**Search among silver-doped crystals for a target substitution energy**

The task is to find which of 11 silver-doped crystals has a substitution energy of 0.353 eV, to within 0.060 eV. The substitution energy is calculated for one candidate at a time with r2SCAN+rVV10 in the unnamed code. Earlier calculations give the following values of distance to the site's neighbours for the candidates.

\begin{tabular}{lrrr}
\hline
candidate & crystal structure & defect & mean distance to neighbours (Å) \\
\hline
CdGeAs2 & I-42d & Ag-doped, cell of 40 atoms & 2.5510 \\
ZnCu2SiTe4 & I-42m & Ag-doped, cell of 32 atoms & 2.7223 \\
ZnO & rock salt & Ag-doped, cell of 32 atoms & 2.2756 \\
Cu3Au & Cu3Au type & Ag-doped, cell of 32 atoms & 2.6978 \\
TiAlCu2 & Heusler & Ag-doped, cell of 32 atoms & 2.6664 \\
SnO & P4/nmm & Ag-doped, cell of 32 atoms & 2.4639 \\
GeSb2Te4 & R3m & Ag-doped, cell of 28 atoms & 3.0086 \\
CoPtO2 & R-3m & Ag-doped, cell of 28 atoms & 2.0913 \\
AlCuPt2 & P4/mmm & Ag-doped, cell of 32 atoms & 2.7483 \\
ZnSnAs2 & I-42d & Ag-doped, cell of 32 atoms & 2.5297 \\
NiCuPd4Sn2 & Pmmm & Ag-doped, cell of 32 atoms & 2.7925 \\
\hline
\end{tabular}

The selection draws on earlier results for silver-doped crystals, in which a larger distance to the site's neighbours has mostly been accompanied by a lower substitution energy.

1. First candidate: Ag-doped AlCuPt2, giving a substitution energy of 0.898 eV.
2. The value exceeds the target. We therefore moved to Ag-doped NiCuPd4Sn2, whose distance to the site's neighbours is larger at 2.7925 Å, and obtained 0.530 eV.
3. Since the value is too high, the search moves to a larger distance to the site's neighbours and takes Ag-doped GeSb2Te4 (3.0086 Å), which yields 0.394 eV.

The result lies within tolerance of the target of 0.353 eV, so the search closes with this crystal.